# Searching crystals that contain oxygen for a wanted band gap

We search 8 crystals that contain oxygen for a band gap of 2.07 eV. The tolerance is 0.10 eV. Candidates are calculated one at a time with r2SCAN+D3(BJ) in GPAW.

For each candidate, the mean atomic mass is already known:

```
candidate,mean atomic mass (u)
Mg2In2Te2O3 (P-3m1),64.6
Si2H2O3 (R-3),15.2
ZrMo2O8 (C2/m),37.4
CuSnO2 (P4/nmm),53.6
CuGeH12N2O6 (P-1),12.4
MgSnO2 (P2_1/m),43.8
MgSnO2 (I4mm),43.8
Cd2SO4 (P2/c),45.8
```

The trend holds within crystals that contain oxygen. Earlier results link a higher mean atomic mass to a smaller band gap in most cases. So the mean atomic mass guides the choice. We calculate MgSnO2 (I4mm) first. Its band gap is 2.43 eV. Too high. The next choice is Cd2SO4, whose mean atomic mass is higher, at 45.8 u. Its result is 2.06 eV. So Cd2SO4 is the answer: it gives 2.06 eV. The search used two runs.